# Matching a wanted band gap within a set of crystals that contain oxygen

Here we search 10 crystals that contain oxygen for a band gap of 0.870 eV, allowing 0.100 eV. The calculations use PBE in VASP 6.6.1 and treat one candidate at a time. The table below summarizes the formation energy of each candidate, taken from earlier calculations.

```
candidate           formation energy (eV/atom)
LaSc2AlO6 (R32)                          -3.20
MgHgW2O8 (P2)                            -1.96
CaAl2Si2O8 (P-3c1)                       -3.01
SrCaAl2O6 (P4/mmm)                       -2.62
MgSnO3 (I4/mcm)                          -1.74
ZrTiGe4O12 (C2)                          -2.15
ZrSiO4 (P2_12_12)                        -2.83
LaMgScO4 (I4mm)                          -2.98
Ni2CuO4 (spinel)                         -0.79
Ge3SnO8 (C2/m)                           -1.59
```

To choose among the candidates, we use a trend seen in earlier results for crystals that contain oxygen: those with a higher formation energy mostly show a smaller band gap.

Our starting candidate is MgSnO3. Its band gap turns out to be 1.427 eV. That lies above the target, so we look for a higher formation energy. The choice is Ge3SnO8, whose formation energy is -1.59 eV/atom, and the result is 0.878 eV. The result lies within the tolerance, which makes this the crystal sought. No further candidates need to be checked.